The goal is to find the strain along [001] under uniaxial stress at which the volume per atom for WSnO5 (Pm) comes to 14.18 Å³, within 0.02 Å³. I ran SevenNet-l3i5 calculations in SevenNet at several settings. Runs are limited to -3.6, -2.4, -1.2 and 0 %, and no other settings are available.

Starting at 0 %, the result is 14.32 Å³. The current value is too high, and stretching a crystal usually gives it more volume. That makes -1.2 % the sensible next step. It gave 14.19 Å³. That's within the tolerance, so the search is done.